The question here is which of 10 crystals of space group P3m1 has a formation energy of -0.473 eV/atom, to within 0.100 eV/atom. We calculate the formation energy for one candidate at a time with PBE in VASP.

The table below lists the mean nearest-neighbour distance for each candidate, taken from earlier calculations.

```
candidate     mean nearest-neighbour distance (Å)
Ag2AuSb                                      2.94
TaCoMo                                       2.67
PdPtPI                                       2.61
Ba2SrHfTi2O9                                 2.15
Y2MgAg2Sn                                    2.91
LiGaTeO                                      2.38
CaAl2SiPb                                    2.70
LaNdO3                                       2.40
AlInBiAs                                     2.68
NbWCO                                        2.04
```

In earlier work on crystals of space group P3m1, the formation energy has generally been higher where the mean nearest-neighbour distance is larger, so we pick candidates with that in mind.

1. The search begins with LiGaTeO, giving -0.804 eV/atom.
2. This is below the target, so we move to a crystal with a larger mean nearest-neighbour distance, namely LaNdO3 (2.40 Å), which gives -3.379 eV/atom.
3. With LaNdO3, the result moves further from the target rather than closer, so the mean nearest-neighbour distance alone cannot guide the search. We keep going. Since the value is too low, a crystal with a larger mean nearest-neighbour distance comes next. That is Ag2AuSb, at 2.94 Å, and it yields 0.118 eV/atom.
4. From a straight line through the last two results, the mean nearest-neighbour distance we want is about 2.85 Å. The nearest remaining candidate is Y2MgAg2Sn (2.91 Å), giving -0.376 eV/atom.

That makes this the crystal we were after, and the search is complete.